## Finding the share of Hg replaced by Zn that gives Hg4Te3S (Pmm2) a target Debye temperature

For Hg4Te3S (Pmm2) we ask which share of Hg replaced by Zn gives a Debye temperature of 180.56 K within 3.00 K. The answer comes from a series of Stillinger-Weber calculations carried out in LAMMPS 22 Jul 2025. The available settings are 0, 25, 50 and 75 %, and no others can be used for a run.

The starting run at 75 % comes out at 205.70 K.

The first run used a setting at one end of the range, and its value came out too high. That leaves only settings on one side, so the next run uses 50 %, which gives 181.55 K. With this, we are within the tolerance of the target, and no further runs are needed.